Goal: find, among 9 crystals that contain silicon, a crystal whose band gap is 1.761 eV give or take 0.300 eV. Method: HSEsol, code: VASP, one crystal per run. The crystal structures were relaxed beforehand with PBEsol, not with the method used for these values. Each candidate's mean atomic mass is known in advance and given below.

| candidate | structure | mean atomic mass (u) |
|---|---|---|
| ScTaSi2O8 | I-4m2 | 34 |
| SiO2 | Fd-3m | 20 |
| SiO2 | P3_221 | 20 |
| SnSiO4 | Pmmm | 35 |
| Si5Ge3 | P3m1 | 45 |
| Sc2Si2O7 | C2/m | 23 |
| Si9Ge2Sn | P31m | 43 |
| Si3PbC4 | P3m1 | 42 |
| Si3Ge4Sn3 | Cm | 73 |

A useful guide for crystals that contain silicon: in earlier results, a higher mean atomic mass mostly came with a smaller band gap. We choose candidates with this in mind.

First up is SiO2 (P3_221), with a result of 7.595 eV.

Above target, so we go to Si5Ge3, whose mean atomic mass is higher at 45 u. Result: 0.861 eV.

The linear estimate says a mean atomic mass of about 42 u. We pick Si3PbC4, whose mean atomic mass of 42 u is the closest available, and obtain 1.204 eV.

Too low. The next candidate is SnSiO4, with a lower mean atomic mass of 35 u, and it gives 3.530 eV.

This search ended without a match. Going by the results so far and the rule that guided the search, the crystal we want should have a mean atomic mass between 35 u and 42 u, but none of the candidates we have not yet tried falls in that range. The closest we came was Si3PbC4, at 1.204 eV.